Hg2SeS (Cm): solving for the thickness of a film with (010) faces that yields a given band gap

This search looks for the thickness of a film with (010) faces that brings the band gap of Hg2SeS (Cm) to 0.68 eV within 0.04 eV, using VASP 6.6.1 with PBEsol. Only the following settings are available for runs: 4.3, 6.4, 8.5 and 10.6 Å.

To begin, we calculate at 8.5 Å. The result is 0.90 eV. That is too high, and one run does not tell us which way to go, so we try 4.3 Å next. It gives 1.46 eV. We reverse the direction of the search and run at 10.6 Å. There the value is 0.70 eV. That is close enough to 0.68 eV, and the search ends after three runs.

All runs are summarised in the following table, kept in the order in which they ran.

```json
[
  {"thickness (Å)": 8.5, "band gap (eV)": 0.90},
  {"thickness (Å)": 4.3, "band gap (eV)": 1.46},
  {"thickness (Å)": 10.6, "band gap (eV)": 0.70}
]
```